AlB2N3 (P6_3/mmc), band gap. Want 2.074 eV, within 0.030 eV. Will scan pressure. PBEsol+D3(BJ) calculations in SIESTA. Relaxation was done separately, with PBE+D3(BJ). Settings are limited to 0, 1.5, 3 and 6 GPa. Other values cannot be run.

Initial setting 0 GPa. Got 2.341 eV. Too high at the first run, which sat at the edge of the settings. So we can only go one way. The next run uses 1.5 GPa. Result: 2.135 eV. Closer, still short. Further to 6 GPa. Result: 1.758 eV. The target sits between 1.5 GPa and 6 GPa. So 3 GPa next. Value: 1.987 eV. 1.5 GPa and 3 GPa are neighbours, and the target of 2.074 eV falls between their results. Neither is close enough. The search ends without a match. Best is 1.5 GPa, at 2.135 eV. Linear interpolation gives about 2.1 GPa for the target.